We seek the biaxial strain in the (10-10) plane that brings the maximum instantaneous d-shell moment of MnGaRu2 (Heusler) to 3.22 μB. The tolerance is 0.01 μB. Calculations use PBEsol+DMFT in w2dynamics. The crystal structures were relaxed with r2SCAN beforehand. The calculations assume a paramagnet at 600 K. Calculations are available only at -1.5, -0.75, 0, +0.75 and +1.5 %.

The first run, at 0 %, gives 3.16 μB.

This falls short of the target. A single run gives no direction. At +1.5 %, the result is 3.22 μB.

The result lies within the tolerance. The search ends after two runs.